### A target elastic constant C11 among crystals of space group I4/mmm that contain antimony

Among 8 crystals of space group I4/mmm that contain antimony, one with an elastic constant C11 of 80.50 GPa is sought, within 5.00 GPa. The elastic constant C11 comes from PBEsol runs in VASP, one candidate after the other.

From earlier calculations, the formation energy is known for every candidate:

```
candidate  formation energy (eV/atom)
NaFe2Sb2                      −0.0426
K2SrSb2O7                     −1.9235
Sb2SeO2                       −0.9727
Ca4Sb2O                       −1.6824
Ca2Sb                         −0.9076
Cs5Sr2Sb3                     −0.6037
Ba2Sb                         −0.8708
Mg2Sb                         −0.2942
```

Earlier results for crystals of space group I4/mmm that contain antimony suggest that a higher formation energy usually comes with a lower elastic constant C11. The search uses this.

Starting with NaFe2Sb2 gives 64.80 GPa. Too low. Next comes Mg2Sb, with a lower formation energy of −0.2942 eV/atom. Result: 82.48 GPa. The result lies within the tolerance, so this is the crystal being sought.